Locating the pressure at which W2Mo2SeS7 (P3m1) reached the desired lattice parameter a

In this section, the pressure was sought at which the lattice parameter a of W2Mo2SeS7 (P3m1) reached 3.149 Å to within 0.001 Å. The runs were made with PET-OMat-S+D3(BJ) in UPET. No settings other than 0, 0.5, 1, 1.5 and 2 GPa could be used for the runs.

The first run, at 1.5 GPa, gave 3.153 Å.

Because pressure usually shortens the lattice parameters, and the value up to this point was too high, 2 GPa was taken as the next setting. It yielded 3.149 Å. It fell within the tolerance, so the search stopped at this point.